We look for a formation energy of −0.557 eV/atom, within 0.030 eV/atom, among 13 crystals that contain tungsten. Each candidate is calculated separately. The method is rev-vdW-DF2, the program CP2K.

Below is the volume per atom of each candidate, as found in earlier calculations.

<table>
<tr><th>candidate</th><th>structure</th><th>volume per atom (Å³)</th></tr>
<tr><td>TaWN2</td><td>P-6m2</td><td>10.45</td></tr>
<tr><td>ReWTeS3</td><td>P3m1</td><td>20.05</td></tr>
<tr><td>WMoS6</td><td>P4cc</td><td>24.23</td></tr>
<tr><td>W3MoTe8</td><td>Imm2</td><td>26.54</td></tr>
<tr><td>W4Te7S</td><td>Cm</td><td>25.56</td></tr>
<tr><td>WSnSe4</td><td>P3m1</td><td>24.28</td></tr>
<tr><td>W4Se5S3</td><td>P3m1</td><td>19.84</td></tr>
<tr><td>WSn3Te7S</td><td>Pm</td><td>31.23</td></tr>
<tr><td>WSnS4</td><td>Pmn2_1</td><td>21.95</td></tr>
<tr><td>Nb2W</td><td>I4/mmm</td><td>17.21</td></tr>
<tr><td>NbWTe4</td><td>Cm</td><td>26.90</td></tr>
<tr><td>WSnSe2S2</td><td>P3m1</td><td>21.89</td></tr>
<tr><td>Ti2PtW</td><td>P4/mmm</td><td>15.50</td></tr>
</table>

Earlier results for crystals that contain tungsten show a pattern. Those with a larger volume per atom mostly have a higher formation energy. We use this to choose the next candidate. We start with WSnSe4. The result is −0.169 eV/atom. This lies above the target. So we move to a smaller volume per atom. Ti2PtW has 15.50 Å³ and gives −0.540 eV/atom. It is within the tolerance, so the search ends with this crystal.